Identifying a crystal with a given mean nearest-neighbour distance among crystals of space group Pmn2_1

To determine which of 10 crystals of space group Pmn2_1 has a mean nearest-neighbour distance of 2.43 Å (tolerance 0.02 Å), successive MACE-MPA-0 calculations were performed in MACE, one candidate at a time. The candidates and their known mean atomic masses are listed in the table below.

<table>
<tr><th>candidate</th><th>mean atomic mass (u)</th></tr>
<tr><td>CuAgSb2Se4</td><td>91.4</td></tr>
<tr><td>ZrTiN</td><td>51.0</td></tr>
<tr><td>AlPtIrAs</td><td>122.3</td></tr>
<tr><td>Si3Ge</td><td>39.2</td></tr>
<tr><td>FePdB2</td><td>46.0</td></tr>
<tr><td>In2TeSe</td><td>109.1</td></tr>
<tr><td>NiRuSiGe</td><td>65.1</td></tr>
<tr><td>LaLu2YO6</td><td>67.4</td></tr>
<tr><td>Zr2SiPb</td><td>104.4</td></tr>
<tr><td>Mn2GeB</td><td>48.3</td></tr>
</table>

The selection relied on a trend seen in earlier results for crystals of space group Pmn2_1, in which a higher mean atomic mass usually accompanies a larger mean nearest-neighbour distance.

1. The initial candidate was In2TeSe, whose mean nearest-neighbour distance came out at 2.74 Å.
2. To lower the value, a candidate with a lower mean atomic mass was selected. LaLu2YO6, with 67.4 u, gave 2.22 Å.
3. Fitting a straight line to the last two results suggests a mean atomic mass of roughly 84.2 u. CuAgSb2Se4, at 91.4 u, is the closest of the candidates left and gave 2.54 Å.

On the basis of the results obtained so far and the rule that guided the search, the sought crystal should have a mean atomic mass between 67.4 u and 91.4 u. None of the untried candidates falls within this range. The closest value found was that of CuAgSb2Se4, at 2.54 Å.